### Search for a specified density of states near the Fermi level in crystals that contain ruthenium

Which of 8 crystals that contain ruthenium has a density of states near the Fermi level of 0.258 states/eV per atom, within 0.020 states/eV per atom? We answer this by calculating the density of states near the Fermi level of one candidate after another with PBE in CP2K 2026.2. The calculations start from structures previously relaxed with PBEsol. The mean atomic mass of each candidate is already known and is listed below.

| candidate | mean atomic mass (u) |
|---|---|
| RuSnAs2 (R3m) | 92.4 |
| ScRu (CsCl type) | 73.0 |
| Al6Ru (R-3) | 37.6 |
| Sr2HfRuO6 (I4/m) | 55.1 |
| Ti2RuC2N (P-3m1) | 39.1 |
| CaRuPbO4 (I4mm) | 58.9 |
| CoCuPtRu (P4mm) | 104.7 |
| FeRu2Si (Heusler) | 71.5 |

For crystals that contain ruthenium, earlier results indicate that the density of states near the Fermi level is mostly higher where the mean atomic mass is higher. This trend guides the search. Ti2RuC2N is calculated first and gives a density of states near the Fermi level of 0.638 states/eV per atom. Being above the target, the result calls for a lower mean atomic mass. The next candidate, Al6Ru at 37.6 u, gives 0.263 states/eV per atom. This matches the target of 0.258 states/eV per atom, so the search ends with this crystal.